Calculations with PBEsol in VASP are used to determine the strain along [100] under uniaxial stress at which Hf4C3N (Cmmm) reaches a density of 13.23 g/cm³, allowing a deviation of 0.02 g/cm³. Calculations are available only at -1.5, 0, +1.5 and +3 %, so the answer can be given only in terms of these settings.

The search begins at +3 %, where the calculation yields 12.98 g/cm³.

The present value is too low. Given that stretching a crystal usually lowers its density, the appropriate step is towards 0 %, and the run at that setting returned 13.22 g/cm³.

No further calculation is required, as this result already lies within the tolerance.